# Dependence of the density of Si2Ge3Sn (Imm2) on the biaxial strain in the (001) plane and search for a target value

Calculations with SevenNet-0, performed in SevenNet 0.13.0, are used to find the biaxial strain in the (001) plane that brings the density of Si2Ge3Sn (Imm2) to 4.46 g/cm³ within 0.01 g/cm³. Runs can be carried out at -2.4, -1.2, 0, +1.2 and +2.4 % and at no other settings.

The first calculation, at +2.4 %, gives 4.42 g/cm³.
Because stretching a crystal usually lowers its density, and the current value is too low, the search was moved to 0 %. There, 4.52 g/cm³ was obtained.
A linear estimate from the last two runs places the target at about +1.4 %. The calculation is therefore performed at +1.2 %, the closest available setting, and yields 4.47 g/cm³.
This is within the tolerance of the target, 4.46 g/cm³, and the search was ended after three runs.

For reference, the full sequence of runs is provided in the table that follows.

| strain (%) | density (g/cm³) |
|---|---|
| 2.4 | 4.42 |
| 0 | 4.52 |
| 1.2 | 4.47 |